**Finding a crystal with a given shear modulus among crystals that contain niobium**

We search 11 crystals that contain niobium for one with a shear modulus of 148.76 GPa, within 5.00 GPa, computing candidates one by one with PET-OMat-S in UPET 0.3.1.

Earlier calculations give the formation energy of each candidate, listed below.

\begin{tabular}{lrr}
\hline
candidate & structure & formation energy (eV/atom) \\
\hline
Ta2NbN3 & P6\_3/mmc & -0.96 \\
HfNb5B4 & P4/m & -0.58 \\
TiNbAl2 & Pmmm & -0.37 \\
TaNb3Bi2As2 & Cm & -0.11 \\
Nb2CoNi & Pmmm & -0.09 \\
ZrNbCu2 & Pmma & 0.02 \\
Ti6NbCrC4 & P-6m2 & -0.55 \\
Nb7Ru & I4/mmm & -0.11 \\
TiNbSi2Ge2 & C2 & -0.45 \\
NbRu2 & cubic Laves & -0.01 \\
TiNb2CN2 & P-3m1 & -1.08 \\
\hline
\end{tabular}

Among crystals that contain niobium, a higher formation energy has mostly gone with a lower shear modulus in earlier results, and the search uses this as a guide.

A first run on TiNbSi2Ge2 yields 98.10 GPa. The value lies below the target. Next is Ta2NbN3, whose formation energy of -0.96 eV/atom is lower, and it gives 180.40 GPa. With the result too high, we turn to HfNb5B4, which has a higher formation energy (-0.58 eV/atom). Result: 152.24 GPa. That matches the target of 148.76 GPa, and the search among crystals stops here.